Of 10 crystals that contain nitrogen, one is sought whose Fermi velocity comes to 4.392 ×10⁵ m/s, within 0.200 ×10⁵ m/s. Each candidate is calculated in turn with vdW-DF in SIESTA 5.4.2. From earlier calculations, the candidates have the following values of mean nearest-neighbour distance:

| candidate | structure | mean nearest-neighbour distance (Å) |
|---|---|---|
| NbMoCN | R3m | 2.1694 |
| TiNbCN | R3m | 2.1884 |
| HfN | rock salt | 2.2966 |
| ZrNbN2 | P3m1 | 2.0755 |
| TaN | NiAs type | 2.2433 |
| NbWCN | R3m | 2.1825 |
| ZrN | rock salt | 2.3226 |
| WN | wurtzite | 2.0213 |
| HfTiN2 | P4/mmm | 2.2328 |
| NbCrCN | R3m | 2.1281 |

The search is guided by a trend seen in earlier results for crystals that contain nitrogen: where the mean nearest-neighbour distance is larger, the Fermi velocity is mostly higher as well. The search starts with WN, which gives 3.775 ×10⁵ m/s. To raise the result, a crystal with a larger mean nearest-neighbour distance is taken: ZrNbN2 (2.0755 Å). Its result is 2.768 ×10⁵ m/s. For ZrNbN2, the result moved the wrong way. The mean nearest-neighbour distance is therefore not the only guide. Since the value lies below the target, NbCrCN is chosen next for its larger mean nearest-neighbour distance of 2.1281 Å. It yields 4.420 ×10⁵ m/s. This crystal meets the target of 4.392 ×10⁵ m/s within the tolerance and is the one that was looked for.